The aim here is to find which of 10 point defects in crystals that contain aluminium has a maximum gap near the Fermi level of 2.875 eV within 0.100 eV, calculating the maximum gap near the Fermi level with r2SCAN in VASP for one candidate at a time. Previous calculations supply the change in volume per atom for all candidates, listed in the table that follows.

```
candidate    crystal structure                      defect  change in volume (%)
Cs2Al2As2O7               Imm2  Cl-doped, cell of 26 atoms                   5.7
AlGa3Sb2As2               Pmm2                      25% Ge                   0.2
Al3Sb2As                  P3m1  Si-doped, cell of 36 atoms                  −1.6
AlN                  rock salt  Fe-doped, cell of 32 atoms                   1.2
InAlSb2                  P-4m2  Sn-doped, cell of 32 atoms                   0.0
CaTaAlO5                  C2/c  Hg-doped, cell of 32 atoms                   3.7
Al5InSb6                    Pm                    8.33% Sn                   0.1
Al2BAs3                   P3m1  Si-doped, cell of 36 atoms                   2.3
YScAl4N6                    Cm   S-doped, cell of 36 atoms                   3.2
Y3Sc2AlN6                 P3m1                     5.56% C                   0.6
```

For point defects in crystals that contain aluminium, previous results indicate that the maximum gap near the Fermi level is mostly larger when the change in volume per atom is larger, and the search made use of this.

The first calculation, for Sn-doped InAlSb2, gives a maximum gap near the Fermi level of 0.821 eV. Since the result lies below the target, the next candidate has a larger change in volume per atom. It is S-doped YScAl4N6, at 3.2 %, and it gives 2.857 eV. This is the crystal that was sought, and the search ends here.